# Worked exercise: searching crystals that contain nitrogen for a given band gap

Problem: which of 11 crystals that contain nitrogen has a band gap of 0.80 eV, within 0.20 eV? We calculate the band gap one candidate at a time, with r2SCAN in the unnamed code. We already have the mean atomic mass for each crystal. It is shown in the table.

| candidate | mean atomic mass (u) |
|---|---|
| YAl3N4 (Imm2) | 28 |
| H3C5I2N (Fmm2) | 30 |
| HfN (rock salt) | 96 |
| GaInN2 (Cm) | 53 |
| ZnSnN2 (Pna2_1) | 53 |
| Si3N4 (P6_3/m) | 20 |
| BN (Amm2) | 12 |
| Ta2N (rutile) | 125 |
| BN (rock salt) | 12 |
| H4NF (F-43m) | 6 |
| GdN (CsCl type) | 86 |

Earlier results give us a guide for crystals that contain nitrogen. In them, the mean atomic mass and the band gap mostly move in opposite directions. So a higher mean atomic mass points to a smaller band gap.

First we take BN (Amm2). Its band gap is 4.79 eV. The last result lies above the target. We pick GdN, since its mean atomic mass of 86 u is higher. Its result is 0.00 eV. Too low. Next comes GaInN2, with a lower mean atomic mass of 53 u. It yields 0.81 eV. The value matches the target within the tolerance. This crystal is the one sought, found after three runs.